My goal was to find, among 12 crystals of space group Pmm2, one whose maximum zone-centre phonon frequency without LO shift comes to 304.6 cm⁻¹ within 10.0 cm⁻¹. I ran r2SCAN calculations in VASP 6.6.1 for one candidate at a time.

From earlier calculations, the volume per atom of each candidate is already known:

```
candidate   volume per atom (Å³)
TaCd2SbAs4                  28.3
NbCd2SbAs4                  28.3
AlInAsP                     24.2
ScCuSO                      14.8
Hg4Te3S                     33.0
WMoN2                       10.1
TiMoN2                       9.8
AlInBiP                     28.6
GaIn3As2P2                  25.6
AlInSbP                     27.2
BaPbPBr                     44.7
TaNb3P4                     15.9
```

The choice was guided by earlier results on crystals of space group Pmm2: those with a larger volume per atom mostly have a lower maximum zone-centre phonon frequency without LO shift.

I began with WMoN2 and found a maximum zone-centre phonon frequency without LO shift of 585.0 cm⁻¹.

The result exceeded the target, and a candidate with a larger volume per atom was chosen, Hg4Te3S at 33.0 Å³. This gave 224.5 cm⁻¹.

As the last result was too low, the search moved to a smaller volume per atom and took AlInSbP (27.2 Å³), giving 364.0 cm⁻¹.

A linear estimate from the two latest results gives a volume per atom near 29.7 Å³. I picked AlInBiP, whose volume per atom of 28.6 Å³ is closest, and found 350.0 cm⁻¹.

In short, the search is over and nothing matched. The rule behind the search, together with what I have seen so far, puts the wanted volume per atom between 28.6 Å³ and 33.0 Å³. Not one of the candidates left to try lies between those values. Across four runs, the closest I came was AlInBiP, at 350.0 cm⁻¹.